## Finding the right biaxial strain in the (0001) plane for a target minimum direct gap of MgZnTe2 (P3m1)

We want to find the biaxial strain in the (0001) plane at which MgZnTe2 (P3m1) has a minimum direct gap of 1.434 eV, to within 0.010 eV. The calculations use PBE+D3(BJ) in GPAW. Calculations can be done at -1, 0, +1 and +2 % and at no other settings.

The first run, at 0 %, gives 1.390 eV. That is too low, and one run cannot tell us which way to go, so we try -1 % next. It gives 1.440 eV. This lands close enough to 1.434 eV, and we stop.